We determine the biaxial strain in the (001) plane at which Cd3Te2Se (Imm2) has a mean nearest-neighbour distance of 2.6908 Å. The tolerance is 0.0009 Å. Calculations use bond-order as implemented in LAMMPS 22 Jul 2025. Calculations are available only at 0, +0.75, +1.5 and +2.25 %.

We begin with +1.5 %, which gives 2.6973 Å. The result to date is too high. The next step follows from the fact that stretching a crystal usually moves its atoms apart. Setting 0 % gives 2.6853 Å. A linear estimate from the last two runs points to about +0.69 %. We run the closest available setting, +0.75 %. This yields 2.6912 Å. This is within the tolerance, so no further run is needed.